At which strain along [010] under uniaxial stress does the density of GaIn2Te2Se (Immm) reach 6.41 g/cm³, within 0.01 g/cm³? Calculations with r2SCAN in VASP are used to find out. Results can be obtained at -3, -1.5, 0, +1.5 and +3 %, but not at intermediate settings.

A first calculation at 0 % yields 6.47 g/cm³.

The value so far is too high. Since stretching a crystal usually lowers its density, the next setting is +1.5 %. It gives 6.42 g/cm³.

This meets the tolerance. The search is complete.